Using LDA in CP2K, I searched 10 crystals of 5 elements for a formation energy of −2.52 eV/atom, within 0.03 eV/atom, one calculation at a time.

Each candidate's mean atomic mass was available before the search:

```
candidate      structure  mean atomic mass (u)
Ga2In4Sb3As2P         C2                  95.4
Sn4Pb4TeSe3S4     I4/mmm                 112.3
GaAg2BSe2S2           C2                  64.8
Y2AlGa3In2N8          Pm                  47.2
ZnHg3Te2SeS           Cm                 129.2
Ga2In6Te6SeS          P1                 106.6
Ga4In2SbAs3P2         P1                  76.4
ZrSiGeSnO8          Imm2                  36.6
AlGa2Tl3Se3S3         Cm                  92.7
AlGaInBiSb4          I-4                 113.4
```

Earlier results for crystals of 5 elements show that those with a higher mean atomic mass mostly have a higher formation energy, and I used this to guide my choice.

First up is Y2AlGa3In2N8, with a formation energy of −0.91 eV/atom. The value is too high, so the next candidate has a lower mean atomic mass: ZrSiGeSnO8, at 36.6 u, giving −2.54 eV/atom. That meets the target of −2.52 eV/atom, so this crystal is the one.